This search looked for the strain along [001] under uniaxial stress that brought the mean nearest-neighbour distance of Fe (I4/mmm) to 2.4181 Å, within 0.0010 Å, using PBE calculations in the unnamed plane-wave code. No runs were possible at settings other than -1.2, 0, +1.2 and +2.4 %.

The first calculation was done at +2.4 % and gave 2.4114 Å.

Starting from an extreme setting gave a value that was too low. With every remaining setting on one side, +1.2 % was tried next, and the result was 2.4159 Å.

Still short of the target, the search went further in the same direction, to -1.2 %. The value there was 2.4257 Å.

With the target between the values at -1.2 % and +1.2 %, the next setting was 0 %, which gave 2.4207 Å.

Between the adjacent settings 0 % and +1.2 %, the result passed through 2.4181 Å without either value landing within the tolerance. The recorded best was +1.2 %, with 2.4159 Å. On a straight line between the two results, the target would be reached at about +0.7 %.